Task: find the pressure at which the volume per atom of CaCeFe2O6 (R32) reaches 10.63 Å³, within 0.02 Å³. We answer this with PBEsol calculations in GPAW 26.7.0. Only the settings 0, 2, 4 and 8 GPa can be used for the runs.

First we calculate at 2 GPa. This gives 10.52 Å³. So far the result is too low. We use a known fact here: pressure lowers the volume per atom. This points to 0 GPa, which gives 10.64 Å³. We are close enough to 10.63 Å³ now, so we stop. In total we made two runs.